We screen 11 films with (11-20) faces for an electron affinity of 4.27 eV, with a tolerance of 0.05 eV. Each calculation uses PBEsol in VASP 6.6.1 and treats a single candidate. The geometries come from an earlier relaxation with PBE.

Known values of the band gap, from earlier calculations, are listed for each candidate in the table.

| candidate | crystal structure | film | band gap (eV) |
|---|---|---|---|
| B2PN(11-20) | R3m | 8.7 Å | 0.175 |
| TiSiC2(11-20) | P6_3mc | 8.0 Å | 0.872 |
| CdPbSeS(11-20) | R3m | 8.3 Å | 1.398 |
| AlGa2SbAs2(11-20) | P3m1 | 4.2 Å | 1.460 |
| LiTaO3(11-20) | R3c | 10.4 Å | 3.390 |
| CuAgCl2(11-20) | P3m1 | 7.9 Å | 1.300 |
| Al2In3P5(11-20) | R3m | 6.1 Å | 0.703 |
| SiGe(11-20) | R-3m | 7.9 Å, H-capped | 1.043 |
| B2SbAs(11-20) | P3m1 | 7.1 Å | 0.725 |
| SiGe2C(11-20) | P3m1 | 7.2 Å | 0.174 |
| CaTiTeO2(11-20) | P3m1 | 7.3 Å | 0.809 |

Previous results on films with (11-20) faces indicate that the electron affinity is mostly smaller where the band gap is larger. The search relies on this trend.

We compute SiGe2C(11-20) first and obtain 4.56 eV. This exceeds the target. The next candidate has a larger band gap. We choose Al2In3P5(11-20), with 0.703 eV, which yields 4.77 eV. Against the rule of thumb, Al2In3P5(11-20) increases the distance to the target. The band gap is thus not all that counts. Since the value is above the target, we try AlGa2SbAs2(11-20), with a larger band gap of 1.460 eV. This gives 3.78 eV. Fitting a straight line to the last two results gives a band gap of about 1.085 eV. Of the candidates left, SiGe(11-20) lies closest with 1.043 eV. The calculation returns 3.55 eV. The result for SiGe(11-20) moved away from the target, against the rule of thumb. The band gap is therefore not the only factor. The search continues. Since the value is below the target, we try B2SbAs(11-20), with a smaller band gap of 0.725 eV. This gives 4.28 eV. The target, 4.27 eV, is thus met by this crystal. In total the search took five runs.